### The volume per atom of AlGa3P2N2 (P3m1) as a function of biaxial strain in the (0001) plane: locating a target value

This protocol describes a search for the biaxial strain in the (0001) plane at which the volume per atom of AlGa3P2N2 (P3m1) equals 16.22 Å³ within 0.03 Å³. All runs use PET-OMat-S in UPET 0.3.1. In this protocol, the allowed settings are fixed to 0, +0.8, +1.6 and +2.4 %. Intermediate settings cannot be run.

At 0 %, the first calculation gives 16.03 Å³. Known from physics: stretching a crystal usually gives it more volume. With the current value too low, the search moves to +1.6 % and obtains 16.44 Å³.

A straight line through the two latest points gives about +0.74 %. We run the nearest available setting, +0.8 %, and get 16.24 Å³. This lies within the tolerance around the target of 16.22 Å³, so the search ends after three runs.